Among 12 crystals of four elements, the search is for one with an effective hole mass of 2.4 mₑ within 0.1 mₑ, using PBEsol calculations in GPAW, one candidate at a time. The table below lists the band gap for each candidate, taken from earlier calculations.

```
candidate     structure  band gap (eV)
AlCdPS              R3m           1.78
ScTaSn2O6         Fm-3m           1.77
HgPb5Te5S            Cm           0.72
Mg4ZnCdO6            P1           1.95
Al10Sb5As2P3         Pm           0.56
YSc4InN6           C2/m           0.74
Al2Ag2SeS3           C2           1.60
CuBiC2O6            R-3           1.07
Ba3TiSn2O9       P4/mmm           1.56
SiGe2SnO8            C2           2.93
ZnGe2SnO7            C2           2.04
Al8Sb4AsP3          R3m           0.35
```

Earlier results for crystals of four elements show that those with a larger band gap mostly have a larger effective hole mass, and this guides the choice. The search opens with AlCdPS, which gives 0.3 mₑ. This is too low, so a crystal with a larger band gap is next: SiGe2SnO8, with 2.93 eV. It gives 3.2 mₑ. Since the result is above the target, the next candidate has a smaller band gap. The choice is ZnGe2SnO7 (2.04 eV), which gives 2.4 mₑ. That value lies close enough to 2.4 mₑ, and this crystal ends the search after three runs.